**Finding the biaxial strain in the (0001) plane that gives InCuTe2 (R3m) the wanted mean nearest-neighbour distance**

Question: which biaxial strain in the (0001) plane brings the mean nearest-neighbour distance of InCuTe2 (R3m) to 2.597 Å, within 0.002 Å? We use PBEsol calculations in GPAW 26.7.0 to find out. Pick the setting from this list: -1.6, -0.8, 0, +0.8 and +1.6 %. Other values cannot be run.

At +1.6 %, the first run gives 2.632 Å. The value so far is too high. Since stretching a crystal usually moves its atoms apart, we move to +0.8 %. It gives 2.623 Å.

A linear estimate from the last two runs gives about -1.51 %. The nearest setting available is -1.6 %. There we get 2.597 Å. We are close enough to 2.597 Å now, so we stop. In total we made three runs.

The next table shows every run described above, in order.

```json
[
  {"strain (%)": 1.6, "mean nearest-neighbour distance (Å)": 2.632},
  {"strain (%)": 0.8, "mean nearest-neighbour distance (Å)": 2.623},
  {"strain (%)": -1.6, "mean nearest-neighbour distance (Å)": 2.597}
]
```